Finding a target Debye temperature among crystals with the cubic perovskite structure

Out of 12 crystals with the cubic perovskite structure, we look for a crystal whose Debye temperature comes to 289.30 K, allowing 20.00 K. Its Debye temperature is computed candidate by candidate with PBEsol in GPAW.

Each candidate's volume per atom is available from earlier calculations, and the table that follows sets these values side by side.

| candidate | volume per atom (Å³) |
|---|---|
| BaTiO3 | 12.6 |
| MgAgF3 | 12.0 |
| CsPbI3 | 48.5 |
| CsBiO3 | 16.2 |
| TlBiO3 | 15.2 |
| SrTiO3 | 11.9 |
| CaTiO3 | 11.4 |
| LiSrH3 | 10.7 |
| KCdF3 | 16.8 |
| MgTiO3 | 11.0 |
| SrHfO3 | 13.9 |
| CsGaCl3 | 26.5 |

Among crystals with the cubic perovskite structure, a larger volume per atom has mostly gone together with a lower Debye temperature in earlier results, and the search uses this to decide which candidate to try. Taking MgTiO3 first, we obtain 750.36 K. Being above the target, the result points toward a larger volume per atom, so we calculate CsGaCl3 (26.5 Å³) and find 232.62 K. Being below the target, the result points toward a smaller volume per atom, so we calculate KCdF3 (16.8 Å³) and find 301.46 K. Because this result meets the target of 289.30 K within the tolerance, this crystal is the one the search was after.